The question is which of 13 antimony-doped crystals reaches a substitution energy of 1.6 eV, within 0.1 eV. Each candidate is calculated in turn, with r2SCAN in VASP 6.6.1. For each candidate, earlier calculations provide the distance to the site's neighbours. These values are listed below.

```
candidate    crystal structure                      defect  mean distance to neighbours (Å)
BeCd3S4                  P-43m  Sb-doped, cell of 32 atoms                            2.433
Si5C                     P-6m2  Sb-doped, cell of 36 atoms                            2.511
Cu2PS4                   I-42m  Sb-doped, cell of 56 atoms                            2.366
Al4SeC2S                   I-4  Sb-doped, cell of 64 atoms                            2.581
CuAgHgGeTe4                I-4  Sb-doped, cell of 32 atoms                            2.862
Bi2TeO2                 I4/mmm  Sb-doped, cell of 25 atoms                            3.754
ScTaSi2O8                I-4m2  Sb-doped, cell of 36 atoms                            1.922
Al4GaInAs6                C222  Sb-doped, cell of 24 atoms                            2.618
TiPdGe                   P-62m  Sb-doped, cell of 27 atoms                            2.700
SiGe                    P6_3mc  Sb-doped, cell of 32 atoms                            2.601
Si7Ge3Sn2                 P3m1  Sb-doped, cell of 36 atoms                            2.576
Nb3Sn                    Pm-3n  Sb-doped, cell of 32 atoms                            2.951
Pd5SnP                  P4/mmm  Sb-doped, cell of 28 atoms                            2.859
```

Earlier data on antimony-doped crystals: distance to the site's neighbours and substitution energy mostly move in opposite directions. So a larger distance to the site's neighbours points to a lower substitution energy. This guides the selection.

The search starts with Sb-doped TiPdGe. Result: 0.4 eV. This is too low. The next choice is Sb-doped Si5C, whose distance to the site's neighbours is smaller, at 2.511 Å. It gives 1.6 eV. It meets the target of 1.6 eV within the tolerance. The search stops after two runs.